# Target density of AlIn2N3 (Cmc2_1) and the corresponding biaxial strain in the (100) plane

For AlIn2N3 (Cmc2_1), the biaxial strain in the (100) plane that brings the density to 5.99 g/cm³ within 0.01 g/cm³ was sought through calculations with PBE in VASP 6.6.1. Results can be obtained at -2.4, -1.6, -0.8 and 0 %, and at no other settings.

At -2.4 %, the first calculation yielded 6.09 g/cm³.
The result up to this point was too high. This, together with the fact that stretching a crystal usually lowers its density, led to -0.8 % being calculated next, and 5.97 g/cm³ was obtained.
As the target is bracketed by -2.4 % and -0.8 %, the next calculation was carried out at -1.6 %, which gave 6.03 g/cm³.
The search was concluded without success. Neighbouring settings -1.6 % and -0.8 % give results on either side of 5.99 g/cm³, but outside the tolerance. A linear estimate puts the target at roughly -1.07 %, while the best available result is 5.97 g/cm³, for -0.8 %.